For CaTiO3 (I4/mcm), the question is which strain along [110] under uniaxial stress gives a volume per atom of 11.298 Å³ within 0.007 Å³. Each run is a rigid-ion Morse calculation in LAMMPS 22 Jul 2025. Calculations are available only at -1.5, -0.75, 0, +0.75 and +1.5 %.

The search begins at 0 % with a result of 11.283 Å³. The current result is too low, and stretching a crystal usually gives it more volume. The search therefore moves to +0.75 %. This gives 11.320 Å³. The target of 11.298 Å³ lies between the results for 0 % and +0.75 %, which are neighbouring settings, but neither result is within the tolerance. The closest is 0 %, with 11.283 Å³. A straight line between the two results reaches the target at about +0.30 %.